## Finding a target band gap among crystals that contain aluminium

Goal: a band gap of 1.9 eV, to within 0.1 eV. The candidates are 10 crystals that contain aluminium. r2SCANh calculations in VASP are run for one at a time. The geometry was not relaxed here. That step used HSE06 beforehand.

Known beforehand is the mean atomic mass of each candidate:

| candidate | mean atomic mass (u) |
|---|---|
| AlN (rock salt) | 20.49 |
| AlCdSbTe (R3m) | 97.19 |
| AlGaCu2Te4 (Pc) | 91.77 |
| AlInAg2Se4 (I-4) | 84.18 |
| Al2GaCd3Sb3Te3 (Cm) | 100.75 |
| AlAgSe2 (I-42d) | 73.20 |
| AlGa2Cd3Sb3Te3 (Cm) | 104.31 |
| Al2Ga3As5 (Imm2) | 63.77 |
| AlGaAg2Te4 (Pc) | 102.86 |
| Sr2NbAlO6 (Fm-3m) | 39.11 |

A rule from earlier results applies to crystals that contain aluminium. Those with a higher mean atomic mass mostly have a smaller band gap. So the mean atomic mass guides the choice.

Candidate one is AlGaAg2Te4. Its calculated band gap is 1.6 eV. That is too low. So a crystal with a lower mean atomic mass comes next: AlCdSbTe, whose mean atomic mass is 97.19 u. It gives 1.9 eV. The result matches 1.9 eV within the tolerance. The search among the crystals stops here.